This memo describes a search for the biaxial strain in the (111) plane at which Cr6Cu2CN (Fm-3m) has a volume per atom of 11.100 Å³, within 0.020 Å³. Each run is a calculation with r2SCAN in the unnamed code. Runs are possible at 0, +1.2, +2.4 and +3.6 % and at no other setting.

The first run, at +2.4 %, gives 10.975 Å³.

So far the result is too low. It is known that stretching a crystal usually gives it more volume, and this points to +3.6 % as the next setting. That run gives 11.092 Å³. That is within the accepted range of the target, so the search finishes here.